Finding a crystal with a chosen maximum zone-centre phonon frequency without LO shift among crystals with the cubic Laves structure

Which of 10 crystals with the cubic Laves structure has a maximum zone-centre phonon frequency without LO shift of 221.95 cm⁻¹, within 10.00 cm⁻¹? The maximum zone-centre phonon frequency without LO shift is calculated with PBEsol in GPAW 26.7.0, one candidate at a time.

Known values of the mean atomic mass for the candidates are as follows.

```
candidate  mean atomic mass (u)
ZrCo2                     69.70
SrPd2                    100.15
SrLi2                     33.83
ScAl2                     32.97
MgAl2                     26.09
HfAl2                     77.48
TiZn2                     59.54
MgCu2                     50.47
SrIr2                    157.35
BaPd2                    116.72
```

The choice is guided by earlier results for crystals with the cubic Laves structure: in these, a higher mean atomic mass mostly accompanies a lower maximum zone-centre phonon frequency without LO shift. Starting with BaPd2, the result is 194.18 cm⁻¹. As the value is below the target, SrPd2 is tried next, having a lower mean atomic mass (100.15 u). It yields 223.15 cm⁻¹. This crystal fulfils the requirement. No further candidates are examined.